# Adjusting pressure to reach a target lattice parameter a for Y2InCu3O6 (C2/m)

At which pressure does the lattice parameter a of Y2InCu3O6 (C2/m) come to 5.7799 Å within 0.0100 Å? This was determined from a series of r2SCAN calculations performed with the unnamed code. Runs are available at 0, 4, 8 and 12 GPa and at no other settings.

At 0 GPa, the calculated value is 6.0013 Å.

The current value is too high. As pressure usually shortens the lattice parameters, the appropriate next setting is 4 GPa, and this yields 5.9213 Å.

From the last two runs, a linear estimate puts the target at approximately 11.1 GPa. At 12 GPa, the closest available setting, the value is 5.7838 Å.

This meets the target within the tolerance, and the search is therefore complete.